### Finding the biaxial strain in the (001) plane at which AlGaSbAs (Pmm2) reaches a target phonon-limited electron mobility at 300 K

In this section I look for the biaxial strain in the (001) plane that brings the phonon-limited electron mobility at 300 K of AlGaSbAs (Pmm2) to 2088.1 cm²/(V s), within 7.0 cm²/(V s), with calculations done in VASP at the r2SCAN level. For the mobility, the bands were fitted to HSE06 in VASP, and the electron–phonon couplings come from a GGA in Quantum ESPRESSO. Only the settings -2.4, -1.6, -0.8 and 0 % were available for the runs.

The search begins at 0 %, where the result is 2040.8 cm²/(V s). A value below the target was obtained in the first run, which used a setting at one end of the range. The search is therefore continued on the one remaining side, with −1.6 %. The result is 2123.9 cm²/(V s). Drawing a straight line through the last two results, the target would be reached at about −0.91 %. The closest setting available is −0.8 %, and it gives 2084.7 cm²/(V s). This meets the target of 2088.1 cm²/(V s) within the tolerance, which brought the search to an end.